PET-OMat-S calculations in UPET 0.3.1 locate the share of Cd replaced by Ag that gives Cd (fcc) a volume per atom of 18.672 Å³, within 0.200 Å³. The available runs cover 0, 12.5, 50, 75 and 100 % and no settings in between.

Starting at 50 %, the result is 19.464 Å³. That is too high, and one run does not show which way to go, so the second run uses 0 %. It gives 22.665 Å³.

The last step goes the wrong way, so the next run moves to the other side, 75 %. It gives 18.570 Å³. That result meets the tolerance, and the search ends after three runs.